The biaxial strain in the (0001) plane at which AlGa2N3 (P3m1) reaches a target strain normal to the plane

We want to find the biaxial strain in the (0001) plane at which the strain normal to the plane of AlGa2N3 (P3m1) reaches 0.434 %, within 0.090 %. To answer this, we run calculations with PET-OMat-S in UPET. The calculations are possible at -2, -1, +1 and +2 % and at no other setting.

The search starts at -2 %, where the result is 0.858 %.
The current value is too high, and a crystal that is stretched in a plane usually gets thinner across it. The next setting is therefore -1 %. It returns 0.423 %.
This meets the target of 0.434 % within the tolerance, and the search finishes after two runs.